Of 9 films with (0001) faces, which reaches an ionisation energy of 2.87 eV, within 0.20 eV? Calculations with PBE in CP2K 2026.2 answer this, one candidate at a time. Geometries come from a prior relaxation with PBEsol.

Values of the band gap, taken from earlier calculations, are listed for all candidates.

\begin{tabular}{lrrr}
\hline
candidate & crystal structure & film & band gap (eV) \\
\hline
Li3Bi(0001) & P6\_3/mmc & 4.2 Å & 0.95 \\
In2O3(0001) & R-3c & 9.7 Å & 1.46 \\
SnO2(0001) & P3\_221 & 8.3 Å & 1.88 \\
Sr3AlN3(0001) & P6\_3/m & 13.3 Å & 0.65 \\
Na3Sb(0001) & P6\_3/mmc & 14.2 Å & 0.60 \\
Si15P2N18(0001) & – & 7 Å, P at the surface & 1.45 \\
TiNiO3(0001) & R-3 & 9.0 Å & 0.82 \\
LaCl3(0001) & P6\_3/m & 6.5 Å & 4.06 \\
Sc2O3(0001) & P-3m1 & 5.5 Å & 3.98 \\
\hline
\end{tabular}

The choice is guided by earlier results for films with (0001) faces: a larger band gap usually comes with a higher ionisation energy. In2O3(0001) is calculated first and gives 6.57 eV. This is too high, so the next candidate has a smaller band gap: Sr3AlN3(0001), with 0.65 eV. It gives 3.32 eV. Too high. Next is a crystal with a smaller band gap: Na3Sb(0001), at 0.60 eV. It gives 2.85 eV. This meets the target within the tolerance, so the search ends here with this crystal.